Which of 10 crystals of space group Pmm2 that contain sulfur has a band gap of 1.128 eV, within 0.050 eV? The band gap is calculated with HSE06@PBE in GPAW, one candidate at a time. Structural relaxation had been carried out earlier with r2SCAN, not with the method of these calculations.

The following table lists the mean atomic mass of each candidate, which is already known.

```
candidate     mean atomic mass (u)
Na4Mg2SeS3                   31.57
Mg2Zn2Te3S                   74.28
Mg2Hg2Te3S                  108.08
Mg3HgSe2S2                   61.95
Mg2Cd2Te3S                   86.04
MgCdHg2S4                    83.27
Mg2Cd2Te2SeS                 79.96
TaNbS5                       62.02
MgGeCS                       35.25
Cd3HgSe2S2                   94.99
```

Within crystals of space group Pmm2 that contain sulfur, earlier data show that crystals with a higher mean atomic mass mostly have a smaller band gap. This is used to direct the search.

First, Na4Mg2SeS3 is calculated, giving 3.544 eV. Since the result is too high, Mg2Hg2Te3S is chosen next for its higher mean atomic mass of 108.08 u. The result is 1.138 eV. This matches the target of 1.128 eV within the tolerance, so the search is complete.